The task is to find the biaxial strain in the (0001) plane that gives LaAl2Ge2 (P-3m1) a density of 5.102 g/cm³ within 0.009 g/cm³. Each run is a PET-MAD-S 1.6 calculation in UPET 0.3.1. Calculations can only be done at -1.5, -0.75, 0, +0.75 and +1.5 %.

The first run, at -0.75 %, gives 5.054 g/cm³. So far the value is too low. The next setting follows from the fact that stretching a crystal usually lowers its density, which points to -1.5 %. Its result is 5.100 g/cm³. That meets the target within the tolerance, and the search ends there.